For Mg2ZnO3 (C2/m), which biaxial strain in the (001) plane gives a mean nearest-neighbour distance of 2.0878 Å within 0.0020 Å? Calculations with rigid-ion Morse in LAMMPS decide. Only the settings -1.5, -0.75, 0, +0.75 and +1.5 % are available for calculation.

Run 1 (0 %): 2.0983 Å.

The value is too high. Given that stretching a crystal usually moves its atoms apart, the appropriate next setting is −0.75 %. The run with −0.75 % gives 2.0883 Å. The result lies within the tolerance around the target 2.0878 Å. The search stops after two runs.